### Searching films that contain arsenic for a target minimum direct gap

Among 10 films that contain arsenic, we look for a minimum direct gap of 2.7 eV, within 0.1 eV. One candidate at a time, PBE calculations in Quantum ESPRESSO 7.5 give the minimum direct gap.

Earlier calculations give the mean nearest-neighbour distance for every candidate, as the following table shows.

```
candidate	crystal structure	film	mean nearest-neighbour distance (Å)
In2BiAs(110)	–	10 Å, As at the surface	2.78
Cd2AsCl(11-20)	P3m1	6.8 Å	2.59
Ga5AsP4(010)	Cm	7.9 Å	2.37
In3AsPN(11-20)	P3m1	4.0 Å	2.32
AlIn4As2P3(11-20)	R3m	6.3 Å	2.52
CaCd2As2(11-20)	P-3m1	6.7 Å	2.77
CaCdAsCl(11-20)	P-6m2	4.7 Å	2.63
InAs(110)	zinc blende	8.7 Å	2.66
Al4AsP3(11-20)	R3m	5.9 Å	2.37
LaAsO3(001)	P2_1/m	18.2 Å	1.95
```

The choice of candidates follows earlier results for films that contain arsenic, in which those with a larger mean nearest-neighbour distance mostly show a smaller minimum direct gap.

For Al4AsP3(11-20), the first candidate, we get 0.4 eV.

We need a higher result, so we take LaAsO3(001), with a smaller mean nearest-neighbour distance of 1.95 Å. The calculation gives 2.7 eV.

This is the crystal we look for, and no further candidates are needed.